# Locating the share of Cl replaced by Te that yields a desired maximum gap near the Fermi level for PbCl2 (sheet)

Using GPAW with PBEsol, we search for the share of Cl replaced by Te that brings the maximum gap near the Fermi level of PbCl2 (sheet) to 2.604 eV within 0.100 eV. Runs can be carried out only at 0, 4.17, 7.14 and 12.5 %, with no intermediate settings.

We start at 4.17 % and obtain 2.314 eV. Too low, but a single point leaves the direction open, so a second run follows at 7.14 %. It yields 2.285 eV.

The wrong direction was taken, so the next run lies on the other side, at 0 %. It gives 2.918 eV. The search ends without a matching setting. Adjacent settings 0 % and 4.17 % bracket the target of 2.604 eV, yet both miss the tolerance. The nearer result belongs to 4.17 % (2.314 eV), and interpolation gives an estimate of about 2.2 %.

For reference, each run is listed below in order of execution.

```
share replaced (%)  max. gap near the Fermi level (eV)
4.17                                             2.314
7.14                                             2.285
0                                                2.918
```